## A search among films that contain germanium for a given work function

This page tracks a search through 11 films that contain germanium for a work function of 4.594 eV within 0.020 eV, with each candidate calculated separately in GPAW at the PBEsol level. Earlier calculations already give the mean nearest-neighbour distance of each candidate, as listed in the table below.

```
candidate        crystal structure                     film  mean nearest-neighbour distance (Å)
Pd2SiGe(100)                Pmn2_1                    5.2 Å                                 2.41
HfGe2(001)                    Cmcm                    5.6 Å                                 2.64
Pt2SiGe(001)                P2_1/c                   11.0 Å                                 2.41
Ta5Si4Ge6(0001)                  –  11 Å, Si at the surface                                 2.58
W3Si5Ge(100)                  Fmm2                    9.1 Å                                 2.53
TaMnGe4(100)                  C2/m                   12.4 Å                                 2.60
ZrGe(001)                rock salt                    5.4 Å                                 2.74
W2Si3Ge(010)                  Amm2                    6.9 Å                                 2.54
YAl2Ge2(11-20)               P-3m1                    6.4 Å                                 2.62
NiPdGe2(010)                P2_1/m                    5.2 Å                                 2.34
VWGe4(110)                    C2/m                    6.1 Å                                 2.57
```

The choice is guided by a pattern seen in earlier results for films that contain germanium: a larger mean nearest-neighbour distance mostly comes with a smaller work function.

A first calculation for Ta5Si4Ge6(0001) gives a work function of 4.387 eV.

Because the result is too low, we choose W3Si5Ge(100) next, whose mean nearest-neighbour distance of 2.53 Å is smaller. Its value is 4.450 eV.

Below target. The next choice is Pd2SiGe(100), with a smaller mean nearest-neighbour distance of 2.41 Å. Its result is 4.591 eV.

This crystal therefore fulfils the search, which ends after three runs.